At which biaxial strain in its plane does the band gap of Sc2PICl2 (single layer) come to 0.74 eV, within 0.03 eV? Calculations with PBEsol, carried out in GPAW, are used to answer this. A run may be performed at each of the settings -3, -1.5, 0, +1.5 and +3 %, but at no other setting.

A first run is made at -3 %. It gives 0.57 eV. The first run, at the extreme setting, gave a value that was too low, which leaves only one direction open. The run at -1.5 % comes next and yields 0.75 eV. This lies within the tolerance of the target value, and no further runs are needed. Interpolated between the runs, the value 0.74 eV itself lies at about -1.58 %.